# Selecting among films that contain tin by ionisation energy

Among 12 films that contain tin, we searched for one with an ionisation energy of 6.891 eV, within 0.100 eV, calculating the ionisation energy with PBEsol in VASP 6.6.1 for one candidate at a time. The mean nearest-neighbour distance of each candidate, known from earlier calculations, is listed below.

```
candidate	crystal structure	film	mean nearest-neighbour distance (Å)
Ba2SnO4(001)	I4/mmm	6.6 Å	2.285
ZnSnO3(0001)	R-3	14.0 Å	1.996
PbSnS2(010)	Amm2	6.2 Å	2.542
Cd2SnPb2S5(11-20)	R3m	8.0 Å	2.583
Mg2SnO4(010)	Pbam	14.7 Å	1.994
CdSnP2(110)	I-42d	6.3 Å	2.490
SnPbSe2(11-20)	R-3m	4.3 Å	2.758
SnS(110)	Pnma	3.8 Å	2.603
SrSnS3(010)	Pnma	7.7 Å	2.515
SnPbOF2(100)	Pmmn	8.0 Å	2.231
Si2Sn3O10(001)	–	8 Å, Si at the surface	1.813
KSn2AsBr2(11-20)	P-6m2	8.3 Å	2.917
```

Among films that contain tin, a larger mean nearest-neighbour distance had mostly gone with a lower ionisation energy in earlier results, and this was used to select the next candidate. First, 5.498 eV was obtained for SrSnS3(010). The value lay below the target, and the search moved to a smaller mean nearest-neighbour distance. The candidate SnPbOF2(100), with a mean nearest-neighbour distance of 2.231 Å, gave 5.903 eV. To raise the result, we selected ZnSnO3(0001), whose mean nearest-neighbour distance of 1.996 Å was smaller, and obtained 6.929 eV. The search among crystals ended here, as this candidate matched the target within the tolerance.